Finding the biaxial strain in the (001) plane that gives HfNiSn (half-Heusler) a wanted volume per atom

At which biaxial strain in the (001) plane does the volume per atom of HfNiSn (half-Heusler) reach 18.585 Å³, within 0.060 Å³? This is answered with PET-OMAD-S calculations in UPET. The calculations are limited to 0, +1.2, +2.4 and +3.6 %, and no other settings are possible.

Run 1 is at +2.4 %. It gives 19.027 Å³. Current value: too high. Because stretching a crystal usually gives it more volume, the search moves toward 0 %. Result: 18.386 Å³. A straight line through the last two runs reaches the target at about +0.7 %. The nearest available setting is +1.2 %, which gives 18.705 Å³. Settings 0 % and +1.2 % are neighbours, and their results bracket 18.585 Å³. Neither is close enough. The nearest result comes from +1.2 % (18.705 Å³). Linear interpolation puts the target near +0.7 %.